Target: a volume per atom of 13.91 Å³ for VGa (Cmcm), tolerance 0.02 Å³. Variable: biaxial strain in the (001) plane. Calculations: r2SCAN in the unnamed code. The accessible settings are limited to -1.5, -0.75, 0, +0.75 and +1.5 %.

A first calculation at −0.75 % returns 13.81 Å³. Stretching a crystal usually gives it more volume. With the value too low, this points to 0 % as the next setting. Result: 13.92 Å³. The target of 13.91 Å³ is met within tolerance, and the search stops here.